# Finding the thickness of a hydrogen-capped film with (110) faces at which Si (diamond) reaches a target ionisation energy

We determine at what thickness of a hydrogen-capped film with (110) faces the ionisation energy of Si (diamond) comes to 4.845 eV within a tolerance of 0.009 eV. The calculations are carried out with vdW-DF-cx in SIESTA 5.4.2. Only the settings 5.8, 7.7, 9.6 and 11.5 Å are admissible in the runs, which means that the search proceeds over these values alone.

At 11.5 Å, the starting point of the search, the result is 4.769 eV. The extreme setting used in the first run produced a value that was too low, which leaves only one side of the range open. The run with 7.7 Å follows and gives 4.849 eV. With this value inside the tolerance, the search is complete after two runs.